At what pressure does the density of TaNbO5 (C2/m) come to 6.25 g/cm³, within 0.01 g/cm³? Calculations with PBEsol in SIESTA 5.4.2 provide the answer. I could run the calculations only at the following settings: 0, 2, 4 and 6 GPa.

At 0 GPa, the first calculation yielded 6.09 g/cm³.
The last result was too low, and because pressure raises the density, the following run used 2 GPa. It returned 6.14 g/cm³.
The last two runs, joined by a straight line, point to about 6.4 GPa. I therefore calculated at 6 GPa and obtained 6.25 g/cm³.
This falls within the tolerance, and the search was complete.